Runs with r2SCAN+D3(BJ) in VASP 6.6.1 are used to pin down the pressure at which the volume per atom of HfSe2 (CdI2 type) equals 22.93 Å³, to within 0.10 Å³. Worth bearing in mind that runs are limited to 0, 1, 2, 3 and 4 GPa.

Starting at 0 GPa, the result is 25.09 Å³. 2 GPa was chosen next because pressure lowers the volume per atom and the last value was too high. It comes out at 23.78 Å³. By a linear estimate the target sits at about 3.3 GPa, so the next run is at the nearest available setting, 3 GPa. Result: 23.31 Å³. A straight line through the last two runs reaches the target at about 3.8 GPa. The nearest setting available is 4 GPa, which gives 22.91 Å³. Inside the tolerance, so no further runs are needed. Four runs in all.